Which of the crystals that contain arsenic came closest to the wanted maximum zone-centre phonon frequency without LO shift

Which of 10 crystals that contain arsenic had a maximum zone-centre phonon frequency without LO shift of 277.8 cm⁻¹, within 20.0 cm⁻¹? To find out, we calculated the maximum zone-centre phonon frequency without LO shift of one candidate at a time, using PBEsol in VASP. For each candidate, the mean nearest-neighbour distance was available from earlier calculations, and we gathered these values into the table below.

| candidate | mean nearest-neighbour distance (Å) |
|---|---|
| Sc4AsN3 (Cm) | 2.153 |
| RuAsP (Pmn2_1) | 2.339 |
| B5As2P3 (R3m) | 1.973 |
| InAsO3 (R3m) | 1.875 |
| AuAsS (Pnma) | 2.336 |
| CaRu2As2 (I4/mmm) | 2.574 |
| Al3InAs4 (R3m) | 2.475 |
| Ga2AsP (I-42d) | 2.381 |
| NaSnAs (P6_3mc) | 2.807 |
| In4Sb2AsP (P3m1) | 2.672 |

Among crystals that contain arsenic, a larger mean nearest-neighbour distance had mostly gone together with a lower maximum zone-centre phonon frequency without LO shift in earlier results. This pattern helped us decide which candidate to try. Our first calculation was for InAsO3, which gave 737.5 cm⁻¹. Since the value was too high, the next candidate needed a larger mean nearest-neighbour distance. We took CaRu2As2 (2.574 Å), which gave 284.0 cm⁻¹. The value lay within the tolerance, so this crystal was the one, and the search was complete after two runs.